# Which of the crystals that contain sulfur has the wanted minimum direct gap

Which of 8 crystals that contain sulfur has a minimum direct gap of 0.51 eV, within 0.05 eV? The minimum direct gap is calculated with PBE in VASP, one candidate at a time. For each candidate, the formation energy is already known from previous calculations:

```
candidate	structure	formation energy (eV/atom)
TaNbS5	Pmn2_1	-0.70
Mg8Te3Se2S3	Pm	-1.14
Ge5Te2SeS2	I4mm	-0.11
Cd5Te4S	R3m	-0.46
Cd5Te2S3	I-4m2	-0.54
Zn2CdSeS2	Imm2	-0.70
CaGeS2	R-3m	-1.14
Pb6SeS5	P-3m1	-0.55
```

Earlier data on crystals that contain sulfur show a tendency that helps here. Those with a higher formation energy mostly have a smaller minimum direct gap, and the next candidate is chosen accordingly. First calculated is Cd5Te4S, and the result is 0.26 eV. That is too low, so the next candidate has a lower formation energy: Cd5Te2S3, with -0.54 eV/atom. It gives 0.43 eV. A linear estimate through the last two results gives a formation energy of about -0.58 eV/atom. Next is Pb6SeS5, with -0.55 eV/atom, the closest among the remaining candidates. The result is 0.47 eV. That is within the tolerance of the target, and this crystal is the one we wanted.